**Screening of crystals that contain germanium for a target band gap**

Using Quantum ESPRESSO and LDA, the band gap of 13 crystals that contain germanium is calculated one candidate at a time until a value of 1.570 eV within 0.200 eV is found. The geometries used here were obtained from an earlier relaxation with PBEsol.

Known values of mean atomic mass for all candidates are given in the following table.

| candidate | structure | mean atomic mass (u) |
|---|---|---|
| CuAgPdGe | F-43m | 88 |
| SiGeSnN4 | Cc | 39 |
| Pd2SiGe | P4/mmm | 78 |
| TiTaGe2 | R-3m | 94 |
| Si2GeSn3N8 | Pm | 43 |
| MgNi2Ge | Heusler | 54 |
| Zr2SiGeO8 | I-4 | 34 |
| SiGeO4 | P2_1 | 27 |
| Si5GeN8 | F-43m | 23 |
| GeC5 | P3m1 | 22 |
| TaNbGeO6 | P4_2nm | 49 |
| Mn6GeSnC2 | P4/mmm | 54 |
| SiGe2 | P3m1 | 58 |

For crystals that contain germanium, earlier results indicate that the band gap is mostly smaller where the mean atomic mass is higher. Candidates are chosen accordingly. The search starts with TaNbGeO6, which gives 0.846 eV. A lower mean atomic mass is sought because the last value is too low. The candidate SiGeSnN4 (39 u) is taken and gives 1.602 eV. This is the crystal that was looked for. The search is concluded after two runs.